Tuning the band gap of Ca3BBr3N2 (R32) by biaxial strain in the (0001) plane

We want the biaxial strain in the (0001) plane at which Ca3BBr3N2 (R32) has a band gap of 3.23 eV, to within 0.01 eV. The runs below use LDA in SIESTA. Before these calculations, all structures had been relaxed with r2SCAN. Keep in mind that the calculations are available at 0, +1, +2 and +3 % and at no other settings.

Starting at 0 %, we obtain 3.25 eV. Starting from an extreme setting, the first result was too high. Settings on that side are exhausted by definition, so we move inward to +1 %. The result there is 3.23 eV. This falls inside the tolerance, so no further runs are needed. In total the search took two runs.